For Rb2Se (antifluorite), the biaxial strain in the (001) plane that brings the minimum direct gap to 2.117 eV within 0.010 eV was sought through calculations with PBE in FLEUR. The geometries were taken from an earlier relaxation with r2SCAN. Calculations can be performed only at the following settings: -1.2, 0, +1.2 and +2.4 %.

At 0 %, the first calculation yielded 2.143 eV. The result exceeds the target. Since one run cannot indicate the direction, a further run was made at +1.2 %, which yielded 2.087 eV. The search ended without a suitable setting. The target of 2.117 eV lies between the results for the neighbouring settings 0 % and +1.2 %, but neither is within the tolerance. The closer of the two is 0 %, with 2.143 eV, and a straight line between the two results reaches the target at about +0.6 %.